Tuning the work function of GeSn2C (P6_3mc) through the thickness of a film with (10-10) faces

Question: at which thickness of a film with (10-10) faces does the work function of GeSn2C (P6_3mc) reach 4.607 eV, within 0.010 eV? Calculations with PBE in CP2K answer it. The geometries used here were relaxed with PBEsol beforehand. The only available settings are 6.8, 10.1, 13.5 and 16.9 Å.

Starting at 16.9 Å gives 4.699 eV. Because the first run already sits at the end of the available range and its result is too high, the search continues on the one remaining side with 13.5 Å, which yields 4.668 eV. Right direction, not far enough. Next is 10.1 Å, which gives 4.613 eV. With this result inside the tolerance, the search is complete.